## Finding the pressure that gives SrPbBr4 (P4/nmm) a chosen density

Using PET-MAD-S 1.6+D3(BJ) in UPET 0.3.1, we search for the pressure that gives SrPbBr4 (P4/nmm) a density of 5.8 g/cm³, within 0.1 g/cm³. At settings other than 0, 2, 4 and 8 GPa, no runs could be done.

We start at 0 GPa, which gives 5.3 g/cm³. Up to this point the value was too low. It is known that pressure raises the density, so the search moved to 4 GPa and obtained 6.1 g/cm³. A linear estimate from the last two runs puts the target at about 2.5 GPa, so the next run is at 2 GPa, the nearest setting available. It gives 5.8 g/cm³. The result lies close enough to 5.8 g/cm³ to count as a match, and the search stopped here.